Using AM05 in VASP 6.6.1, I searched for the share of In replaced by Al at which GaIn2Te3 (C2/m) has a density of states near the Fermi level of 0.381 states/eV per atom, within 0.004 states/eV per atom. For the structures themselves, a prior relaxation with r2SCAN was used. Keep in mind that calculations could only be done for 0, 25, 50, 75 and 100 %.

The first run, at 0 %, gives 0.429 states/eV per atom.

With the first run at the end of the range already too high, the search could only move one way. Running 25 % gave 0.396 states/eV per atom.

Right direction, not far enough. Going further to 75 % gives 0.363 states/eV per atom.

Based on a straight line through the previous two runs, about 48 % should do it. Running at 50 %, the nearest option, gives 0.383 states/eV per atom.

With that, the target is met within tolerance and no further runs are needed.